At which strain along [001] under uniaxial stress does YBi2ClO4 (P4/mmm) attain a static permittivity of 30.1, within a tolerance of 0.2? Calculations with PBE in VASP are used to answer this. Runs can be carried out at 0, +0.75, +1.5 and +2.25 % only.

At 0 %, the starting point, the calculation returns 29.4. With the first run placed at the limit of the range and its value below the target, the choice of direction is fixed. The workflow proceeds to +1.5 %, for which the result is 31.2. From the last two points, a linear estimate puts the target at roughly +0.58 %. Using +0.75 %, the nearest available setting, the calculation gives 30.2. The result matches the target within the tolerance, and the workflow stops after three runs.